Which share of S replaced by Se gives TaCu3S4 (P-43m) an effective electron mass of 1.212 mₑ within 0.008 mₑ? Runs with r2SCAN in GPAW answer this. Of all settings, only 0, 25, 75 and 100 % can be used for runs.

At 100 %: 1.057 mₑ. The first run used the extreme setting, and its value was too low, so only settings on one side remain. Next is 25 %, giving 1.173 mₑ. The step helped but not enough. Continuing to 0 % gives 1.208 mₑ. The search is complete after three runs, as this result lies within tolerance.